Which of these 11 crystals of space group R3 has a band gap of 1.446 eV, give or take 0.200 eV? One candidate at a time, HSE06 calculations in VASP answer that. Before these runs, all structures were relaxed with LDA.

Already known for every crystal is the mean atomic mass, given in the table below.

<table>
<tr><th>candidate</th><th>mean atomic mass (u)</th></tr>
<tr><td>AlGa2InO6</td><td>38</td></tr>
<tr><td>ScAl2GaO6</td><td>26</td></tr>
<tr><td>TiPbBi2O6</td><td>77</td></tr>
<tr><td>MgHf2ZnO6</td><td>54</td></tr>
<tr><td>ScAlGa2Se6</td><td>69</td></tr>
<tr><td>Sc2AlGaO6</td><td>28</td></tr>
<tr><td>ScIn3O6</td><td>49</td></tr>
<tr><td>AlIn3O6</td><td>47</td></tr>
<tr><td>Sc2AlBiO6</td><td>42</td></tr>
<tr><td>HfTiMn2O6</td><td>43</td></tr>
<tr><td>MgZnGe2O6</td><td>33</td></tr>
</table>

Among crystals of space group R3, a higher mean atomic mass mostly goes with a smaller band gap, at least in earlier results. That is a useful guide here.

For MgZnGe2O6, the first candidate, the calculation gives 5.163 eV.

That is too high, so a crystal with a higher mean atomic mass comes next: ScAlGa2Se6, whose mean atomic mass is 69 u. It gives 1.504 eV.

With that, the search is over, since this crystal meets the target within tolerance.